Choosing the pressure for a desired lattice parameter a in H4C8N (P-1)

The lattice parameter a of H4C8N (P-1) depends on the pressure, and the task is to find the setting at which it equals 3.4312 Å within 0.0100 Å. All calculations use PET-OMat-S+D3(BJ) in UPET. Only the settings 0, 1, 2, 3 and 4 GPa are available for the runs.

Starting at 2 GPa, the calculation returns 3.5071 Å.

Pressure usually shortens the lattice parameters, as is known from physics. With the current value too high, this fixes the side on which the next setting lies, and 4 GPa was therefore run. Its result was 3.4038 Å.

By a linear estimate from the two most recent runs, the target lies at about 3.5 GPa. The calculation at the nearest available setting, 3 GPa, gives 3.4597 Å.

The search ends without a setting that meets the target of 3.4312 Å. It lies between the results of 3 GPa and 4 GPa, two neighbouring settings, and neither is close enough. The nearer one is 4 GPa, which gives 3.4038 Å. Joining the two results by a straight line, one would expect to reach the target at about 3.5 GPa.